Our goal was a density of 15.13 g/cm³, within 0.01 g/cm³, for CuPt (R-3m). The question was which strain along [0001] under uniaxial stress gave this, and we found out by calculation with PBE in GPAW 26.7.0. We restricted ourselves to -1, 0, +1 and +2 %, because no calculations could be carried out at any other setting.

We began with a run at 0 %, which gave 15.29 g/cm³.
We were too high at this stage. Since stretching a crystal usually lowers its density, we moved to +2 %, on the side that should correct this. That run gave 15.13 g/cm³.
Since this was close enough to the target of 15.13 g/cm³, no further runs were needed.